Finding the share of Ga replaced by B at which GaAs (zinc blende) reaches a target Debye temperature

The question: at which share of Ga replaced by B does the Debye temperature of GaAs (zinc blende) reach 502.8 K, within 20.0 K? We answer it with PBEsol calculations in VASP 6.6.1. Only 0, 25, 50, 75 and 100 % can be used as settings.

At 100 %, the first run gives 677.1 K. The first run used the setting at one end of the range, and its value came out too high. Only settings on one side remain, so 50 % is next. It gives 445.7 K.

Between 50 % and 100 % the value passes the target. The next run, at 75 %, gives 538.4 K. No setting meets the target. 50 % and 75 % are neighbours, and 502.8 K lies between their results. Neither result is within the tolerance. The closest is 75 %, with 538.4 K. A straight line between the two results reaches 502.8 K at about 65 %.